Using PET-MAD-S 1.6 in UPET, I looked for the share of As replaced by P that brings the lattice parameter a of NaScAg2As2 (P-62m) to 6.9303 Å, to within 0.0090 Å. Keep in mind that we can run it at 0, 33.3, 50, 83.3 and 100 %, and at no other setting.

Starting at 100 %, the result was 6.7569 Å. Next comes 83.3 %, with a result of 6.7910 Å. The reason for this choice is that the first run, at an end of the available settings, gave a value that was too low, which leaves only one side open. A linear estimate from the last two runs gives about 15 %. The next run was therefore at 0 %, the nearest available setting, with a result of 6.9341 Å. That meets the target within the tolerance, so there was no need to go further. In all, the search used three runs.